Candidates for a given maximum zone-centre phonon frequency without LO shift among crystals of three elements

Among 10 crystals of three elements, a crystal with a maximum zone-centre phonon frequency without LO shift of 249.33 cm⁻¹, within 4.00 cm⁻¹, is sought. Candidates are calculated one after the other with rVV10 in the unnamed code.

The mean nearest-neighbour distance of each candidate, as known from earlier calculations, is listed in the following table.

| candidate | structure | mean nearest-neighbour distance (Å) |
|---|---|---|
| ZnSnTe2 | P-6m2 | 2.794 |
| TeH3C4 | P2_1/c | 1.252 |
| MoTeSe | Pmn2_1 | 2.647 |
| Sc2Te2Se | R-3m | 2.857 |
| Sc2TeSe2 | R3m | 2.765 |
| Ge4Se3S | Pm | 2.568 |
| Pb3I5Br | P3m1 | 3.236 |
| Cu2SnCl6 | R-3 | 2.279 |
| Hf3SeS5 | R3 | 2.582 |
| NbTeSe | P-3m1 | 2.726 |

Earlier results for crystals of three elements show that those with a larger mean nearest-neighbour distance mostly have a lower maximum zone-centre phonon frequency without LO shift. This trend is used to guide the choice of candidates. A first calculation was made for TeH3C4, giving 3130.76 cm⁻¹. Since the result was too high, Sc2Te2Se was chosen next for its larger mean nearest-neighbour distance of 2.857 Å. A value of 252.00 cm⁻¹ was obtained. This is the crystal that was looked for, and no further candidates are examined. In total, two runs were required.